# The volume per atom of Na2HgO2 (I4/mmm) as a function of strain along [100] under uniaxial stress

For Na2HgO2 (I4/mmm), we seek the strain along [100] under uniaxial stress giving a volume per atom of 15.18 Å³, with a tolerance of 0.01 Å³, from PBEsol calculations carried out in ABINIT. Calculations are available only at -1.5, -1, -0.5 and 0 %.

The first run, at −1 %, gives 15.23 Å³.

The value so far is too high. Since stretching a crystal usually gives it more volume, the next run used −1.5 %, which gave 15.18 Å³.

With this, the search for 15.18 Å³ is complete after two runs.